The search looks among 13 crystals of space group C2/m for one with a density of 4.58 g/cm³, within 0.20 g/cm³. Candidates are calculated one by one with PBEsol in GPAW 26.7.0.

The table lists the known mean atomic mass of every candidate.

| candidate | mean atomic mass (u) |
|---|---|
| Na6LiCuS4 | 28.06 |
| TiNb2VSe8 | 76.37 |
| In2BiSbSe4 | 109.53 |
| Hf4ZnPt | 162.40 |
| SiGe3 | 61.49 |
| CaAl2Ga2 | 46.70 |
| HfNb4N5 | 62.01 |
| WSi2GeO8 | 36.72 |
| HfSiGe2O8 | 39.99 |
| SiSn3Se8 | 84.67 |
| Ti6C5 | 31.57 |
| Hf2In2O7 | 63.51 |
| Ge4TeSeS2 | 70.15 |

Earlier results for crystals of space group C2/m show that those with a higher mean atomic mass mostly have a higher density. This trend guided the choice of candidates.

CaAl2Ga2 comes first and gives a density of 3.80 g/cm³. The target lies above this value, so SiGe3, at a higher mean atomic mass of 61.49 u, is calculated next: 4.61 g/cm³. This is the crystal that was looked for, and the search ends.